Biaxial strain in the (001) plane needed for a chosen in-plane stress in SiO2 (rutile)

We look for the biaxial strain in the (001) plane at which SiO2 (rutile) has an in-plane stress of 7.40 GPa. A deviation of up to 0.90 GPa is accepted. Each run is an r2SCAN calculation with the unnamed code. Only the settings -2, -1, +1 and +2 % are available for runs.

Starting point: −2 %. This gives −12.65 GPa. So far the result is too low. From physics, more stretching needs more tensile stress. The next setting is chosen on the side this points to. −1 % gives −5.94 GPa.

Drawing a straight line through the last two results gives about +1.0 %. The next run is at +1 %, the nearest option. The result is 5.17 GPa. We moved in the right direction but fell short. So we go on to +2 %. The result is 9.58 GPa. The target of 7.40 GPa lies between the results for +1 % and +2 %. These two settings are neighbours. Neither result falls within the tolerance. The nearest is +2 %, at 9.58 GPa. A linear estimate puts the matching setting at about +1.5 %.